Search over share of S replaced by Se for a target lattice parameter a of WMoS4 (single layer)

Task: find the share of S replaced by Se at which WMoS4 (single layer) has a lattice parameter a of 3.295 Å (tolerance 0.009 Å). Calculations are run with Stillinger-Weber in LAMMPS. Only the settings 0, 25, 50, 75 and 100 % are available for calculation.

At 25 %, 3.173 Å is obtained. Below target. To learn the direction, 0 % is tried next: 3.123 Å. The last two runs, joined by a straight line, put the target near 86 %. At 75 %, the nearest available setting, 3.259 Å is obtained. By a straight line through the two latest results, the target lies at about 95 %. The run at 100 %, nearest to it, gives 3.298 Å. The result lies within the tolerance of the target, so the search was ended after four runs.